### Finding the thickness of a film with (100) faces that gives Si3GeC2 (Imm2) a chosen surface energy

We seek the thickness of a film with (100) faces at which Si3GeC2 (Imm2) has a surface energy of 1.159 J/m², to within 0.007 J/m², and we use SevenNet-l3i5 in SevenNet to find it. The calculations cover only the settings 4.7, 6.2, 7.8 and 9.4 Å.

A first calculation at 9.4 Å returns 1.041 J/m².

The search begins at one end of the available settings. The result lies below the target, which points the search inward. The run with 6.2 Å follows and gives 1.158 J/m². Here the result reaches the target of 1.159 J/m² within the tolerance, and the search ends.